We want the band gap of MgZn2CdS4 (Amm2) to come to 1.770 eV, within 0.010 eV, by changing the biaxial strain in the (010) plane. Calculations with TPSS in VASP show when it does. The structures themselves were relaxed with r2SCAN, not with the method used for the values. The choice is limited to 0, +1.2, +2.4 and +3.6 %, the only settings at which runs can be made.

The search begins at 0 %, which gives 2.074 eV. The first result, taken at an end of the range, was too high. That leaves settings on one side only, so we go on with +1.2 %, which yields 2.043 eV. The result moved toward the target but did not reach it. Going further, to +3.6 %, gives 1.776 eV. This is within the tolerance, so the search stops here.

Here are all the runs from this text, in the order they were carried out.

<table>
<tr><th>strain (%)</th><th>band gap (eV)</th></tr>
<tr><td>0</td><td>2.074</td></tr>
<tr><td>1.2</td><td>2.043</td></tr>
<tr><td>3.6</td><td>1.776</td></tr>
</table>